Using MACE with MACE-MPA-0, we searched for the biaxial strain in the (001) plane that brought the in-plane stress of Si2GeSnO8 (Cmmm) to -6.857 GPa, within a tolerance of 0.600 GPa. Only the settings -1.6, -0.8, +0.8 and +1.6 % were available for the calculations.

The search began at +1.6 %, which gave 5.630 GPa. The value obtained so far was too high. Since more stretching needs more tensile stress, the search moved to +0.8 %, which gave 2.976 GPa. A linear estimate from the last two runs placed the target near -2.16 %. The run at -1.6 %, the closest available setting, yielded -6.922 GPa. The result was accordingly accepted as matching the target of -6.857 GPa, and the search was stopped.